Searching crystals of space group Cm for a chosen formation energy

Here the target is a formation energy of -0.874 eV/atom, within 0.050 eV/atom. There are 10 crystals of space group Cm to choose from. We work through them one at a time with PBE in SIESTA. Earlier calculations give the volume per atom of each candidate. They are listed below.

```
candidate      volume per atom (Å³)
Zr3Nb3CN5                      11.6
WMoSi3Ge                       14.2
AlGaInAs3                      25.7
HfTiNbVO8                      12.8
CoNiPdRuSi8                    14.5
ScAl2In3N6                     14.1
Si8GePb3                       25.8
TiTa2Nb2C5                     11.1
Al5Sb2P3                       24.5
Al4In4SbAs3P4                  26.1
```

Earlier work on crystals of space group Cm helps here. In those crystals, the formation energy mostly rises as the volume per atom rises. So we pick candidates accordingly. We begin with Al4In4SbAs3P4. It gives -0.335 eV/atom. A smaller volume per atom should bring the value down. So we try Al5Sb2P3, at 24.5 Å³. The result is -0.405 eV/atom. A straight line through the last two results puts the target at a volume per atom of about 13.8 Å³. Of the candidates left, ScAl2In3N6 comes nearest, at 14.1 Å³, and it gave -0.743 eV/atom. Too high. The next candidate should have a smaller volume per atom. We take HfTiNbVO8 (12.8 Å³), which gives -2.891 eV/atom. No match, then. The volume per atom of the wanted crystal ought to lie between 12.8 Å³ and 14.1 Å³. That follows from the results and from the rule that guided the search. Yet none of the remaining candidates has a volume per atom in that range. The best result was for ScAl2In3N6: -0.743 eV/atom.